The search covers 17 crystals of three elements, looking for a band gap of 4.192 eV with a tolerance of 0.200 eV. Each candidate is calculated separately with r2SCAN in GPAW 26.7.0. Geometries come from a separate, earlier relaxation with PBE. Known values of mean atomic mass for the candidates are as follows.

```
candidate          mean atomic mass (u)
Mn3Zn2Tl (P4/mmm)                 83.33
GaBAs2 (R3m)                      57.59
LiAlO2 (P4_12_12)                 16.48
HfVO4 (P-4m2)                     48.90
CdSiO3 (C2/m)                     37.70
ScBO3 (R-3c)                      20.75
Au2Ge2Te5 (P-3m1)                130.80
In3Sb2As (Imm2)                  110.48
ZnCdTe2 (P-4m2)                  108.25
FeMoP2 (P-3m1)                    53.44
Sc3AlO6 (Cm)                      25.78
Pd2TeSe (P-6m2)                  104.85
Pd3IrSi4 (Pm)                     77.98
CsAlO2 (Fd-3m)                    47.97
K2NiF6 (Fm-3m)                    27.88
CoP2O6 (C2/c)                     24.10
ZrTiO4 (P-4m2)                    33.85
```

Within crystals of three elements, those with a higher mean atomic mass have mostly shown a smaller band gap in earlier results, and the selection follows this rule.

The first candidate is K2NiF6, with a band gap of 2.399 eV.

This is too low, so a crystal with a lower mean atomic mass is next: LiAlO2, with 16.48 u. It gives 5.319 eV.

The last two results, taken along a straight line, suggest a mean atomic mass of roughly 20.88 u. Among the candidates left, ScBO3 with 20.75 u is the closest match and gives 4.719 eV.

Since the result exceeds the target, the next choice is Sc3AlO6, whose mean atomic mass of 25.78 u is higher. It yields 4.237 eV.

This crystal meets the target of 4.192 eV, so the search ends after four runs.